## Locating a required entropy at 298 K among crystals of space group Pm-3n

Among 15 crystals of space group Pm-3n, one is sought whose entropy at 298 K lies within 0.50 J/(K·mol of atoms) of 27.18 J/(K·mol of atoms). Each candidate is calculated in turn with PET-OMAD-S in UPET 0.3.1.

The volume per atom of each candidate is known from earlier calculations and is listed below.

| candidate | volume per atom (Å³) |
|---|---|
| V3Ge | 13.00 |
| Nb3Ir | 16.72 |
| Mo3Si | 14.35 |
| Cr3Sn | 13.22 |
| Ta3Au | 17.34 |
| Nb3Os | 16.75 |
| Zr3Hg | 20.97 |
| V3Au | 13.87 |
| Nb3Sb | 17.98 |
| Ti3Sb | 17.09 |
| Nb3Rh | 16.68 |
| W3Si | 14.72 |
| Ta3Sb | 17.98 |
| V3Sb | 14.45 |
| GaMo3 | 14.80 |

The choice is guided by earlier results for crystals of space group Pm-3n: in most of them, a larger volume per atom is accompanied by a higher entropy at 298 K.

1. First to be calculated is Nb3Rh, with 36.44 J/(K·mol of atoms).
2. Above target. Next: Cr3Sn, smaller volume per atom (13.22 Å³). Result: 26.05 J/(K·mol of atoms).
3. A straight line through the last two results puts the target at a volume per atom of about 13.60 Å³. Of the remaining candidates, V3Au (13.87 Å³) comes nearest, and it gives 30.91 J/(K·mol of atoms).

Search concluded without a match. On the results so far and the selection rule, the sought crystal should have a volume per atom between 13.22 Å³ and 13.87 Å³, yet none of the remaining candidates falls within that interval. The closest value obtained was that of Cr3Sn, at 26.05 J/(K·mol of atoms).